Adjusting the biaxial strain in the (001) plane to obtain a chosen mean nearest-neighbour distance for TiCrCN (Cm)

The question addressed by these PBEsol calculations in VASP is at which biaxial strain in the (001) plane the mean nearest-neighbour distance of TiCrCN (Cm) equals 2.0358 Å, within a tolerance of 0.0020 Å. Runs can be performed at -1.5, -0.75, 0, +0.75 and +1.5 %, and at no settings in between.

At 0 %, the first calculation gives a value of 2.0517 Å.

At this point the result is too high. It is known that stretching a crystal usually moves its atoms apart. This points the search toward -1.5 %, where the value is 2.0348 Å.

That value is close enough to the target of 2.0358 Å, and no further runs are needed.

Interpolation between the calculated runs gives about -1.411 % as the setting for exactly 2.0358 Å.